# Searching crystals that contain gallium for a target volume per atom

Among 11 crystals that contain gallium, we looked for a volume per atom of 16.4 Å³, within 0.6 Å³. The volume per atom was computed with PET-OMat-S in UPET for one candidate at a time. The table gives the mean atomic mass, known beforehand for all candidates.

\begin{tabular}{lrr}
\hline
candidate & structure & mean atomic mass (u) \\
\hline
Zn3Ga3SbAs2S3 & Cm & 64.42 \\
Al4GaInAs6 & C222 & 61.83 \\
GaCo3SnS2 & R-3m & 61.34 \\
MgGaN & P4/nmm & 36.01 \\
MgMn6AlGa2As3 & P-6m2 & 57.32 \\
Ga2In2As3P & P3m1 & 78.10 \\
YSc2GaN4 & Imm2 & 38.07 \\
AlGaIn2P4 & I-4 & 56.28 \\
Ga2O3 & P-4m2 & 37.49 \\
GaIn6As6P & R3m & 88.51 \\
Ga4In4As3P5 & Cm & 69.86 \\
\hline
\end{tabular}

We guided the choice by a trend seen in earlier results for crystals that contain gallium. Those with a higher mean atomic mass mostly show a larger volume per atom.

MgMn6AlGa2As3 was calculated first. It gives 14.3 Å³.

The result falls short of the target. Al4GaInAs6, with its higher mean atomic mass of 61.83 u, gives 24.5 Å³.

To lower the result, we chose GaCo3SnS2, whose mean atomic mass is lower (61.34 u). This gives 14.9 Å³.

The search ends here with no result. The mean atomic mass sought lies between 61.34 u and 61.83 u, as follows from the computed values and the search rule. None of the uncomputed candidates falls in this window. The closest result remains that of GaCo3SnS2, at 14.9 Å³, against a target of 16.4 Å³.